Adjusting the pressure to obtain a chosen mean nearest-neighbour distance for ZnPbTe2 (P-6m2)

The aim is to find the pressure at which the mean nearest-neighbour distance of ZnPbTe2 (P-6m2) reaches 2.786 Å, within 0.001 Å. Calculations with PET-OMat-S+D3(BJ) in UPET 0.3.1 are used to answer this. Runs can be performed at 0, 0.5, 1, 1.5 and 2 GPa, and at no settings in between.

We start at 0 GPa, where the calculation yields 2.791 Å. At this point the result is too high. It is known that pressure usually brings the atoms closer together. This points the search toward 1 GPa, where the value is 2.780 Å. A straight line through the last two runs reaches the target at about 0.45 GPa. The nearest available setting is 0.5 GPa, which gives 2.786 Å. That value is close enough to the target of 2.786 Å, and no further runs are needed.

The runs discussed above are summarized below, listed in the sequence in which they were made.

```
pressure (GPa)  mean nearest-neighbour distance (Å)
0                                             2.791
1                                             2.780
0.5                                           2.786
```